Among 11 crystals that contain tantalum, we search for a Young's modulus of 399 GPa, with a tolerance of 10 GPa. The Young's modulus is calculated for one candidate after another, with PET-OMat-S in UPET 0.3.1.

Earlier calculations give the formation energy for each candidate. They are listed in the table below.

| candidate | structure | formation energy (eV/atom) |
|---|---|---|
| Ta3Nb3W2 | Pmmm | -0.0064 |
| Ta2B | Pbcn | -0.3236 |
| Ta5MoC3N3 | Imm2 | -0.6659 |
| Ta3NbN2 | P3m1 | -0.8286 |
| TaNb3As2P2 | Pmm2 | -0.7880 |
| Ta4Fe2IrOs | R-3m | -0.2728 |
| Ta2W2Si7Ge | Imm2 | -0.3047 |
| TaW | Cmmm | -0.0602 |
| HfTa3C4 | C2/m | -0.7595 |
| Ta5VC3N3 | Imm2 | -0.6952 |
| Ta2NbSi2Ge4 | C222 | -0.3257 |

For crystals that contain tantalum, earlier results show that the formation energy and the Young's modulus mostly move in opposite ways. So a higher formation energy points to a lower Young's modulus. I chose candidates with this in mind.

The first candidate is Ta2W2Si7Ge. Its Young's modulus comes out as 339 GPa. Since the result is too low, we look for a lower formation energy. Ta2NbSi2Ge4 has -0.3257 eV/atom. Its result is 257 GPa. For Ta2NbSi2Ge4, the result went the wrong way. The rule of thumb does not hold here. The formation energy alone does not decide the result. The search goes on. Since the result is too low, we look for a lower formation energy. Ta5VC3N3 has -0.6952 eV/atom. Its result is 401 GPa. This result is within the tolerance, so the search is over. This is the crystal we wanted.